**Finding the biaxial strain in the (001) plane that sets the maximum zone-centre phonon frequency without LO shift of GaCuS2 (I-42d)**

For GaCuS2 (I-42d), the biaxial strain in the (001) plane is varied until the maximum zone-centre phonon frequency without LO shift lies within 1 cm⁻¹ of 350 cm⁻¹. The maximum zone-centre phonon frequency without LO shift at each setting is calculated with PET-MAD-S 1.6 in UPET. Runs are available only at -1.5, -0.75, 0, +0.75 and +1.5 %.

The search starts at 0 %, where the value is 347 cm⁻¹. This is too low, and one run does not show which way to go, so a second run is made at +1.5 %. It gives 341 cm⁻¹.

From the last two runs, a straight line places the target at roughly −0.75 %, so the nearest available setting, −0.75 %, is run next and gives 350 cm⁻¹. The result matches the target of 350 cm⁻¹ within the tolerance, so the search stops after three runs.

The table below lists all runs described above in the order in which they were made.

| strain (%) | max. phonon at Γ, no LO shift (cm⁻¹) |
|---|---|
| 0 | 347 |
| 1.5 | 341 |
| −0.75 | 350 |